Among 10 crystals of space group C222, a crystal with a maximum zone-centre phonon frequency without LO shift of 169.9 cm⁻¹, within 10.0 cm⁻¹, was sought. Candidates were calculated one after another with PET-MAD-S 1.6 in UPET.

Values of the bulk modulus, taken from earlier calculations, were available for all candidates and are listed below.

| candidate | bulk modulus (GPa) |
|---|---|
| In8CuAg3 | 58.7 |
| HfNb3Si8 | 152.4 |
| SiGeSn2 | 64.4 |
| Al8Cu3Ru | 111.7 |
| TiNb2Si6 | 154.3 |
| Ta2MoSi6 | 179.8 |
| Ta2WGe6 | 150.7 |
| AuHgSn8 | 51.7 |
| Ti2VWSi8 | 160.4 |
| W2MoSi6 | 200.6 |

Earlier results for crystals of space group C222 had shown that those with a higher bulk modulus mostly had a higher maximum zone-centre phonon frequency without LO shift. This guided the choice of candidates. The first candidate, TiNb2Si6, gave a maximum zone-centre phonon frequency without LO shift of 382.7 cm⁻¹. This was too high, so a crystal with a lower bulk modulus came next: AuHgSn8, with 51.7 GPa. It gave 130.0 cm⁻¹. From the last two results, a straight line gave a bulk modulus of roughly 67.9 GPa for the target. SiGeSn2, with 64.4 GPa, was nearest among those left and gave 233.4 cm⁻¹. Following a straight line through the two latest results, the target lay at a bulk modulus of about 56.6 GPa. In8CuAg3, at 58.7 GPa, was the nearest of those left and gave 182.1 cm⁻¹. The search was stopped at this point. Judged by the results and by the rule behind the search, the crystal sought should have had a bulk modulus from 51.7 GPa to 58.7 GPa. None of the untried candidates lay within these bounds. The closest value recorded, 182.1 cm⁻¹, belonged to In8CuAg3.